The target is a volume per atom of 14.74 Å³, within 0.70 Å³, among 12 crystals of space group P31m. Calculations with PBEsol in the unnamed code were done for one candidate at a time.

The table below gives the mean atomic mass of every candidate, which was known beforehand.

| candidate | mean atomic mass (u) |
|---|---|
| GaIn5N6 | 60.7 |
| Cd6Se5S | 91.8 |
| Al5InN6 | 27.8 |
| Y3TiCd5Si6 | 69.7 |
| Zn2CdHg3Se3S3 | 98.2 |
| MgZn2Cd3Te6 | 104.8 |
| B6P5N | 19.5 |
| ScIn5N6 | 58.6 |
| Mg3Si2GeP3N3 | 28.1 |
| Al3GaIn2P6 | 47.2 |
| In6AsN5 | 69.5 |
| MgZn2Cd3O6 | 49.0 |

Previous results indicate that, for crystals of space group P31m, those with a higher mean atomic mass tend to have a larger volume per atom as well. I used this to select the candidates.

The calculation for Zn2CdHg3Se3S3, the first candidate, gives 24.70 Å³. Since the result is too high, I moved to ScIn5N6, whose mean atomic mass is lower at 58.6 u, and this gives 15.25 Å³. This is within the tolerance, so this crystal is the one that was being looked for.